Which of the crystals of space group R3 that contain oxygen comes closest to the wanted density

Which of 10 crystals of space group R3 that contain oxygen has a density of 6.12 g/cm³, within 0.10 g/cm³? The density is calculated with LDA in CP2K, one candidate at a time.

Known values of mean atomic mass for the candidates are listed below.

| candidate | mean atomic mass (u) |
|---|---|
| ScAlSnPbO6 | 49.38 |
| ScGaIn2O6 | 44.03 |
| Mg2TiSnO6 | 31.12 |
| Cd2BiSbO6 | 65.16 |
| Mg2TiGeO6 | 26.51 |
| Mg2TiSiO6 | 22.06 |
| LaYScAlO6 | 39.57 |
| ZrMn2SnO6 | 41.58 |
| CdBiO3 | 73.88 |
| AlGaO3 | 28.94 |

For crystals of space group R3 that contain oxygen, earlier results indicate that the density is mostly higher where the mean atomic mass is higher. This serves as a guide.

The calculation for ScAlSnPbO6, the first candidate, yields 7.09 g/cm³. Since the value is too high, the search moves to a lower mean atomic mass. LaYScAlO6, with 39.57 u, gives 5.50 g/cm³. By a linear estimate from the last two results, the target corresponds to a mean atomic mass near 43.40 u. ScGaIn2O6, with 44.03 u, is the closest remaining candidate and gives 6.39 g/cm³. Joining the last two results by a straight line gives a mean atomic mass of about 42.68 u for the target. ZrMn2SnO6, whose mean atomic mass is 41.58 u, is the nearest remaining choice and gives 6.05 g/cm³. This crystal is the one sought, and the search ends.